## Biaxial strain in the (0001) plane needed for a chosen density in VSbAs2F2 (P-6m2)

For VSbAs2F2 (P-6m2), we look for the biaxial strain in the (0001) plane that brings the density to 6.16 g/cm³, to within 0.03 g/cm³, using PBE+D3(BJ) calculations in GPAW. For this, the options are -4.5, -3, -1.5 and 0 %, with nothing outside that list.

We start at 0 %, which gives 6.01 g/cm³.
−1.5 % comes next, because the value is too low and stretching a crystal usually lowers its density. This run gives 6.17 g/cm³.
At −1.5 % the result is 6.17 g/cm³, which meets the target of 6.16 g/cm³. That took two runs.
Interpolated between the runs, the precise target of 6.16 g/cm³ corresponds to about −1.41 %.